Question: which of 12 crystals of three elements has a maximum zone-centre phonon frequency without LO shift of 263.59 cm⁻¹, within 20.00 cm⁻¹? The maximum zone-centre phonon frequency without LO shift is calculated with r2SCAN in the unnamed code, one candidate at a time.

The candidates and their volume per atom, taken from earlier calculations:

\begin{tabular}{lrr}
\hline
candidate & structure & volume per atom (Å³) \\
\hline
Li3Ag5O4 & C2/m & 14.7 \\
ScRh3C & Pm-3m & 13.5 \\
VWSi4 & Cmmm & 13.0 \\
Ga3AlN4 & P3m1 & 11.1 \\
Ga3Sb2As & Imm2 & 26.7 \\
MgCdTe2 & Pmc2\_1 & 34.5 \\
AlGa5N6 & P3m1 & 11.2 \\
WMo2Si6 & C222 & 13.3 \\
LaCd2Ge2 & P-3m1 & 25.0 \\
YAl2Si2 & P-3m1 & 20.0 \\
GaInTe2 & I4/mcm & 30.9 \\
Na6S5O & P31m & 21.0 \\
\hline
\end{tabular}

Trend for crystals of three elements from earlier results: larger volume per atom, mostly lower maximum zone-centre phonon frequency without LO shift. The search follows this trend. The first candidate is Ga3AlN4. Its maximum zone-centre phonon frequency without LO shift comes out as 779.10 cm⁻¹. Above target, so the next choice is Ga3Sb2As, with a larger volume per atom of 26.7 Å³. It yields 253.58 cm⁻¹. This meets the target within the tolerance, and the search among the crystals ends here.